I am searching for the pressure that brings the band gap of BaSn2PbO6 (P4/mmm) to 3.76 eV, within 0.04 eV. Each run is an HSE06@PBE calculation in GPAW 26.7.0. The crystal structures had been relaxed with PBEsol before these calculations. I can only run the calculations at 0, 5, 10 and 15 GPa.

Run 1 at 0 GPa: 2.89 eV. My starting point was already at the end of the range, and the result there was too low. That leaves only one direction to go, so the next run was 10 GPa, which gave 3.52 eV. A straight line through the last two runs reaches the target at about 13.8 GPa. The nearest setting available is 15 GPa, which gives 3.76 eV. This is within tolerance, so the search ends after three runs.